To find the biaxial strain in the (0001) plane at which ZnGaAsS (R3m) attains a strain normal to the plane of -0.781 %, within 0.080 %, we performed a series of r2SCAN+D3(BJ)-ATM calculations with the unnamed plane-wave code. Since runs are possible only at -1.6, -0.8, +0.8 and +1.6 %, the answer is restricted to these values.

The search started from -1.6 %, which gives a value of 0.828 %.

It is known that a crystal that is stretched in a plane usually gets thinner across it. As the current result was too high, this pointed to -0.8 % as the next setting, and the run there gave 0.407 %.

A straight line through the last two results reaches the target at about +1.46 %. The nearest available setting is +1.6 %, which gives -0.788 %.

The result is thus within the tolerance, and the search concluded after three runs in total.

All calculations referred to in the preceding paragraphs are gathered in the table below, listed chronologically.

```
strain (%)  normal strain (%)
-1.6                    0.828
-0.8                    0.407
1.6                    -0.788
```